### Selecting from films that contain sulfur by electron affinity

The search covers 9 films that contain sulfur, and ends when a candidate with an electron affinity of 3.76 eV, within 0.03 eV, is found. Each PBE+D3(BJ) calculation is done in CP2K. These calculations start from structures that had already been relaxed with PBEsol. Each candidate's band gap is already known from earlier work and is given in the table below.

| candidate | crystal structure | film | band gap (eV) |
|---|---|---|---|
| LiGaS2(100) | Pna2_1 | 9.8 Å | 2.450 |
| Zn3TeSeS(11-20) | P3m1 | 8.1 Å | 2.001 |
| MgS(110) | rock salt | 7.3 Å | 1.660 |
| ZnS(11-20) | wurtzite | 5.7 Å | 2.868 |
| AgBi2S3Br(010) | P2_1/m | 4.0 Å | 1.463 |
| GaCu2BS4(100) | I-4 | 5.1 Å | 0.926 |
| Zn3HgS4(11-20) | P3m1 | 9.6 Å | 1.721 |
| Mg3Se2S(100) | I-4m2 | 4.1 Å | 3.280 |
| AlGaS3(010) | Cm | 3.6 Å | 1.401 |

Among films that contain sulfur, a larger band gap has mostly gone with a smaller electron affinity in earlier results. The search uses this to pick the next candidate.

The first candidate is Zn3TeSeS(11-20), with an electron affinity of 3.40 eV. Since this lies below the target, the next candidate is AgBi2S3Br(010), with a smaller band gap of 1.463 eV. It gives 4.02 eV. The last two results, joined by a straight line, reach the target at a band gap of approximately 1.689 eV. The next candidate is therefore MgS(110) (1.660 eV), giving 3.77 eV. The search is complete after three runs, as this is the crystal sought.